Finding a chosen volume per atom among crystals of space group Imm2 that contain arsenic

Goal: among 11 crystals of space group Imm2 that contain arsenic, find one with a volume per atom of 27.7 Å³ (tolerance 0.2 Å³). Each candidate is calculated separately in the unnamed code at the r2SCAN level.

Candidates with their known mean atomic mass:

| candidate | mean atomic mass (u) |
|---|---|
| AlGaInAs3 | 72.7 |
| In2BAs3 | 77.5 |
| Al5As2P3 | 37.8 |
| Al2Ga3As5 | 63.8 |
| AlGa6InSb6As2 | 90.0 |
| In3SbAsP | 95.4 |
| Al2Ga3Sb4As | 82.5 |
| Al2InAs3 | 65.6 |
| In3As2P | 87.5 |
| AlIn2As3 | 80.2 |
| Al2In2Sb3As | 90.5 |

Choice of candidate uses a trend from earlier results: among crystals of space group Imm2 that contain arsenic, those with a higher mean atomic mass mostly have a larger volume per atom.

Starting with In3SbAsP, the volume per atom comes out at 29.6 Å³.

Since the value is too high, a crystal with a lower mean atomic mass is chosen next. This is Al2Ga3Sb4As, with 82.5 u, and it gives 27.8 Å³.

It meets the target of 27.7 Å³. This is the crystal sought.